## Tuning the volume per atom of ScAlMgO4 (R3m) by biaxial strain in the (0001) plane

We search for the biaxial strain in the (0001) plane that brings the volume per atom of ScAlMgO4 (R3m) to 11.23 Å³. The tolerance is 0.01 Å³. All runs use MACE-MPA-0 in MACE 0.3.16. The settings available for runs are 0, +0.5, +1 and +1.5 %, and no others.

At +1 %, the first run yields 11.21 Å³. The current value is too low. The next setting follows from physics, because stretching a crystal usually gives it more volume. We choose +1.5 %. It yields 11.27 Å³. The target of 11.23 Å³ lies between the results for +1 % and +1.5 %. Neither result is within the tolerance. The closer one is +1 %, with 11.21 Å³. A straight line between the two results reaches the target at about +1.17 %.